# Selecting among titanium vacancies a crystal with a chosen defect formation energy

In this example we ask which of 8 titanium vacancies has a defect formation energy of 17.2 eV, within 0.4 eV. The defect formation energy is calculated for one candidate at a time, using PBEsol in VASP. For each candidate, the outward shift of the neighbours is known from earlier calculations and is shown below.

| candidate | crystal structure | defect | mean outward shift of neighbours (Å) |
|---|---|---|---|
| HfTi3Si4 | Pm | Ti vacancy (site 3 of 3), cell of 31 atoms | −0.079 |
| ZrTiSi2 | P2_1/m | Ti vacancy, cell of 31 atoms | −0.060 |
| TiAs | P6_3/mmc | Ti vacancy, cell of 31 atoms | −0.103 |
| HfTiC2 | P4/mmm | Ti vacancy, cell of 31 atoms | 0.125 |
| Ti3Co3Si2Ge | P-62m | Ti vacancy, cell of 26 atoms | −0.105 |
| Sr2TiMnO6 | Fm-3m | Ti vacancy, cell of 39 atoms | 0.143 |
| CaTi4P6O24 | R-3 | Ti vacancy (site 1 of 2), cell of 34 atoms | 0.162 |
| TiN | NiAs type | Ti vacancy, cell of 35 atoms | 0.078 |

For titanium vacancies, earlier results suggest a simple rule: where the outward shift of the neighbours is larger, the defect formation energy is mostly higher as well. We let this rule guide the search. To begin with, we calculate the Ti vacancy in ZrTiSi2 and find a defect formation energy of 3.5 eV. The result lies below the target. We therefore turn to the Ti vacancy in CaTi4P6O24, which has a larger outward shift of the neighbours of 0.162 Å, and obtain 17.2 eV. This crystal meets the target within the tolerance, which concludes the search.